Using SevenNet 0.13.0 with SevenNet-0, runs for HfNbN2 (P-6m2) at different values of strain along [11-20] under uniaxial stress are made until the volume per atom comes within 0.005 Å³ of 11.224 Å³. We can run at -1, 0, +1 and +2 %, with nothing in between.

The search starts at 0 %, which gives 11.254 Å³. Result too high at this point. It is known that stretching a crystal usually gives it more volume. Following that, -1 % was tried and gave 11.221 Å³. Close enough to 11.224 Å³. Done after two runs. Exactly 11.224 Å³ would correspond to about -0.91 %, interpolated between runs.